Finding the strain along [001] under uniaxial stress that gives Sr3HfTiO7 (I4mm) a chosen uniaxial stress

The task is to find the strain along [001] under uniaxial stress at which the uniaxial stress of Sr3HfTiO7 (I4mm) reaches -2.1 GPa, within 0.4 GPa. We answer this with PBEsol calculations in VASP. The available settings are -1.5, -0.75, +0.75 and +1.5 %. Calculations at any other setting cannot be requested.

Our first setting is +0.75 %. The result is 1.7 GPa. The next run uses -1.5 %. It was chosen because the value so far is too high and because more stretching needs more tensile stress. The result is -3.8 GPa. The linear estimate from the last two runs is about -0.80 %, so the next run is at -0.75 %, the nearest available setting. It gives -1.8 GPa. The result is within the tolerance, which ends the search.